# Finding the share of Se replaced by Te that gives CdSe (wurtzite) a chosen entropy at 298 K

The goal is to find the share of Se replaced by Te that gives CdSe (wurtzite) an entropy at 298 K of 45.7 J/(K·mol of atoms), within 0.2 J/(K·mol of atoms). Calculations with PBEsol in VASP are used for this. Results can be computed for 0, 25, 50, 75 and 100 %, but not for any other setting.

At 0 %, the first run gives 43.4 J/(K·mol of atoms). The first result, taken at the outermost setting, was under the target. The search can only move one way from there, so 25 % followed, giving 44.7 J/(K·mol of atoms).

A linear estimate from the last two runs puts the target near 44 %. The closest setting I can use is 50 %. The result there is 45.8 J/(K·mol of atoms). This value is close enough to 45.7 J/(K·mol of atoms). No further runs are needed.